The aim was to find the pressure at which the lattice parameter b of InCuAu2Sn4 (Pmn2_1) reached 10.919 Å within 0.003 Å. This was determined from PET-MAD-S 1.6 calculations in UPET 0.3.1. The grid of settings comprised 0, 0.5, 1 and 1.5 GPa only.

The first run, at 1.5 GPa, gave 10.900 Å.

The value obtained so far was too low. Since pressure usually shortens the lattice parameters, the next run used 0.5 GPa, which gave 10.937 Å.

A straight line through the last two runs reached the target at about 0.99 GPa. The nearest available setting was 1 GPa, which gave 10.918 Å.

This agreed with the target of 10.919 Å within the tolerance, and no more runs were needed after three runs.